Our task is to find the thickness of a film with (110) faces that brings the minimum direct gap of InAs (zinc blende) to 0.845 eV, within 0.006 eV. Each trial is a calculation with PBEsol, run in GPAW 26.7.0. The available settings are limited to 6.5, 8.6, 10.8 and 12.9 Å. Other settings cannot be computed.

The first run, at 6.5 Å, gives 0.864 eV. The first setting tried was the outermost one available. The value it produced was too high. Only one direction is left open. The next run uses 8.6 Å and returns 0.848 eV. The result lies within the tolerance, so no further runs are needed.